## Searching among crystals of space group R-3 for a given elastic constant C33

We search 12 crystals of space group R-3 for an elastic constant C33 of 55.3 GPa, within 7.0 GPa, calculating one candidate at a time with MACE-MPA-0 in MACE. Earlier calculations provide the formation energy for each of the candidates, which we collect in the table below.

| candidate | formation energy (eV/atom) |
|---|---|
| Sr2YRuO6 | -2.5794 |
| ZnSnCl6 | -1.0198 |
| ScInBi2O6 | -1.9978 |
| HfCdB2O6 | -2.6920 |
| YAlO3 | -3.3175 |
| Ba2SrRuO6 | -2.2534 |
| La2TiSnO6 | -2.9523 |
| Sc2SnPbO6 | -2.5076 |
| Li2NbSbO6 | -2.2208 |
| La2ScAlO6 | -3.5580 |
| La4Zr2SiO12 | -3.4379 |
| CoMo6Se8 | -0.3811 |

Earlier results for crystals of space group R-3 show that those with a higher formation energy mostly have a lower elastic constant C33, and we use this to guide the choice of the next candidate.

1. YAlO3 is calculated first, and its elastic constant C33 is 286.6 GPa.
2. The result is too high, so we pick ZnSnCl6, which has a higher formation energy of -1.0198 eV/atom. Its calculation gives 58.2 GPa.

This is the crystal we were looking for, so the search ends here after two runs.